Which of 15 crystals of space group C2/m has a mean nearest-neighbour distance of 1.890 Å, within 0.020 Å? We calculate the mean nearest-neighbour distance one candidate at a time with PBEsol in GPAW 26.7.0.

For all candidates, the mean atomic mass is available beforehand:

| candidate | mean atomic mass (u) |
|---|---|
| GeO2 | 35 |
| Pt6Si3Ge | 133 |
| Sb4Te3Se2S | 106 |
| VW2Si6 | 65 |
| LiCrS2 | 31 |
| Ta10NbV | 163 |
| BaScGa8 | 74 |
| Ba2BiSbO6 | 70 |
| Ge5Sn2Se7 | 82 |
| NbVGa6 | 70 |
| TiMnSi2Pb2 | 96 |
| Ta2Nb3WC6 | 75 |
| NbWSi2Ge2 | 80 |
| BaSi2 | 64 |
| In3Cu | 102 |

The choice of the next candidate follows a trend seen in earlier results for crystals of space group C2/m: a higher mean atomic mass mostly accompanies a larger mean nearest-neighbour distance.

First, Ba2BiSbO6 is calculated, yielding 2.175 Å. To lower the result, the search moves to a lower mean atomic mass with GeO2 (35 u), which gives 1.900 Å. This crystal meets the target of 1.890 Å within the tolerance, so the search stops here.